The target is an electron affinity of 3.657 eV within 0.200 eV. Candidates are 8 films that contain oxygen, calculated successively with PBEsol in VASP 6.6.1. The calculations use structures previously relaxed with PBE. Each candidate's band gap, taken from earlier calculations, is listed in the table.

| candidate | crystal structure | film | band gap (eV) |
|---|---|---|---|
| ZrTiO4(001) | P2_1 | 10.3 Å | 2.634 |
| LaVO4(100) | I4_1/amd | 11.3 Å | 2.821 |
| ZnO(10-10) | wurtzite | 8.5 Å | 0.982 |
| LaAsO3(001) | P2_1/m | 6.1 Å | 3.110 |
| SnO2(010) | – | 12 Å, O at the surface | 0.867 |
| NaAlO2(010) | Pna2_1 | 7.1 Å | 2.943 |
| CdSn2O3(100) | C2/m | 13.7 Å | 1.245 |
| GeSnO4(001) | P2_1/c | 10.3 Å | 1.028 |

The choice is guided by earlier results for films that contain oxygen: those with a larger band gap mostly have a smaller electron affinity. First, GeSnO4(001) is calculated: 6.206 eV. To lower the result, the next candidate has a larger band gap: ZrTiO4(001) at 2.634 eV, yielding 1.717 eV. To raise the result, the next candidate has a smaller band gap: CdSn2O3(100) at 1.245 eV, yielding 3.017 eV. The search ends without a match. The results so far and the guiding rule place the wanted band gap between 1.028 eV and 1.245 eV, but no untried candidate falls in this interval. The closest result is that of CdSn2O3(100), at 3.017 eV.